### Search over share of P replaced by As for a prescribed lattice parameter b of InP (wurtzite)

The aim is to find the share of P replaced by As at which the lattice parameter b of InP (wurtzite) reaches 7.36 Å, within 0.01 Å. This is determined by calculations with PET-OMat-S in UPET 0.3.1. The set of admissible settings is restricted to 0, 25, 50, 75 and 100 %.

At 75 %, the starting point, the calculation returns 7.50 Å.

The result lies above the target. To establish which way the value moves, a further run is made at 25 %. It yields 7.36 Å.

This is sufficiently close to 7.36 Å, and the search concludes at this point.